We look for the pressure at which HfTi2NbN4 (Pmm2) has a lattice parameter b of 4.353 Å, within 0.001 Å, and run PBEsol calculations in SIESTA 5.4.2 to find it. The workflow accepts only 0, 1.5, 3, 4.5 and 6 GPa as settings, so the answer has to come from this list.

The first run, at 0 GPa, gives 4.361 Å.

With the value too high, we turn to 1.5 GPa, because pressure usually shortens the lattice parameters. This run gives 4.353 Å. This meets the target of 4.353 Å within the tolerance, which ends the search after two runs.